Target for Ag3Sn (Pmmn): strain normal to the plane of -1.0 %, tolerance 0.2 %. The setting varied is biaxial strain in the (001) plane. Calculations use PBE in VASP 6.6.1. Runs are possible only at -1.5, -0.75, +0.75 and +1.5 %.

The first calculation, at -0.75 %, returns 1.1 %.

Current result: too high. Because a crystal that is stretched in a plane usually gets thinner across it, +0.75 % is the setting to try next. The run gives -0.9 %. This is within tolerance of the target, so the search ends.